At what pressure does the density of Li2TaPO6 (P4/m) reach 5.52 g/cm³, within 0.01 g/cm³? Calculations with PBE in VASP 6.6.1 are used to answer this. Calculations are available only at 0, 2, 4 and 8 GPa.

A first calculation at 0 GPa gives 5.50 g/cm³.

Given that pressure raises the density and that the present value is too low, the next run uses 2 GPa. Its result is 5.56 g/cm³. No setting meets the target. The target lies between the results for the neighbouring settings 0 GPa and 2 GPa, but neither is within the tolerance. The closest is 0 GPa, with 5.50 g/cm³. Linear interpolation between the two results reaches 5.52 g/cm³ at about 0.7 GPa.